The aim is to find the biaxial strain in its plane at which NbAlAs2Br2 (single layer) has a band gap of 0.333 eV, to within 0.010 eV. Calculations were performed with PBEsol using GPAW 26.7.0. Calculations are available only at the following settings: -1.6, -0.8, 0, +0.8 and +1.6 %.

At -0.8 %, the initial calculation yields 0.429 eV. As the result exceeds the target and its dependence is not yet known, a further run is made at +0.8 %. It gives 0.519 eV.

On a straight line through the last two results, the target lies at approximately -2.51 %. At -1.6 %, the closest available setting, the value is 0.338 eV. As the result falls within the tolerance, the search is complete.